To find a crystal among 8 crystals of two elements with a density of 5.24 g/cm³ (within 0.20 g/cm³), candidates were calculated one after another at the PBEsol level using the unnamed plane-wave code. The table below gives the known mean atomic mass for all candidates.

<table>
<tr><th>candidate</th><th>structure</th><th>mean atomic mass (u)</th></tr>
<tr><td>Sb2Se3</td><td>C2/m</td><td>96.09</td></tr>
<tr><td>Zr2Ni</td><td>I4/mcm</td><td>80.38</td></tr>
<tr><td>NaAg</td><td>Fd-3m</td><td>65.43</td></tr>
<tr><td>PtTe</td><td>R-3m</td><td>161.34</td></tr>
<tr><td>Hf3Ge</td><td>I4/mmm</td><td>152.03</td></tr>
<tr><td>Al3Pt2</td><td>P-3m1</td><td>94.22</td></tr>
<tr><td>PtSb2</td><td>I4/mmm</td><td>146.20</td></tr>
<tr><td>PtS</td><td>P4_2/m</td><td>113.57</td></tr>
</table>

In earlier results for crystals of two elements, crystals with a higher mean atomic mass mostly had a higher density as well, which guides the selection here.

We began with Hf3Ge, whose density comes out as 12.93 g/cm³. With the result above the target, we turned to NaAg, whose mean atomic mass of 65.43 u is lower, and found 5.33 g/cm³. The search therefore ends with this crystal, which is the one that was sought.